We seek the biaxial strain in its plane at which Sr2CuI2O2 (single layer) has a mean nearest-neighbour distance of 2.5570 Å (tolerance 0.0010 Å). The mean nearest-neighbour distance is calculated with PBE+D3(BJ), using CP2K. Only -1, -0.5, 0, +0.5 and +1 % may be used as settings for the runs.

Starting at 0 %, the calculation gives 2.5713 Å. The value so far is too high. Since stretching a crystal usually moves its atoms apart, the next setting to try is −0.5 %, which gives 2.5639 Å. A straight line through the two latest results meets the target near −0.97 %, so the next run is at −1 %: 2.5566 Å. That lies within the tolerance, and the search is complete after three runs.